# Finding the pressure that gives ZrNbPb2O6 (P4/mmm) the wanted density

For ZrNbPb2O6 (P4/mmm), we look for the pressure at which the density comes to 8.88 g/cm³, allowing 0.02 g/cm³ either way. We use LDA in SIESTA for each calculation. One practical point before we go on: calculations can be done only at 0, 4, 8 and 12 GPa.

Our first run is at 0 GPa. It gives 8.56 g/cm³. The current result is too low. We can use what we know, namely that pressure raises the density, to pick 4 GPa as the next setting. It gives 8.73 g/cm³. If we draw a straight line through the last two results, it hits the target at about 7.5 GPa. We run the nearest available setting, 8 GPa, and get 8.89 g/cm³. This falls within the tolerance, so the search is finished.